Finding the biaxial strain in the (001) plane at which BiSb3Te3Se3 (R3m) reaches a target volume per atom

Which biaxial strain in the (001) plane gives BiSb3Te3Se3 (R3m) a volume per atom of 29.67 Å³, within 0.03 Å³? Runs with rev-vdW-DF2 in Quantum ESPRESSO are carried out until this is settled. Runs are available at -2.25, -1.5, -0.75 and 0 % and at no other settings.

We begin at 0 % and obtain 30.29 Å³. Because the current value is too high and stretching a crystal usually gives it more volume, the setting is moved accordingly. The run at −1.5 % gives 29.88 Å³. A straight line through the last two runs reaches the target at about −2.27 %. The nearest available setting is −2.25 %, which gives 29.68 Å³. Since this is within the tolerance, the search is complete.